# VC (rock salt): adjusting biaxial strain in the (001) plane to reach a chosen volume per atom

At which biaxial strain in the (001) plane does the volume per atom of VC (rock salt) come to 9.173 Å³, within 0.030 Å³? We answer this with SCAN runs in VASP 6.6.1. We can run the calculations only at -2, -1, 0, +1 and +2 %.

We begin with +1 %, which yields 9.021 Å³.

The current value is too low. Because stretching a crystal usually gives it more volume, the search continues with +2 % and gets 9.165 Å³.

The result falls within the tolerance, and the search ends.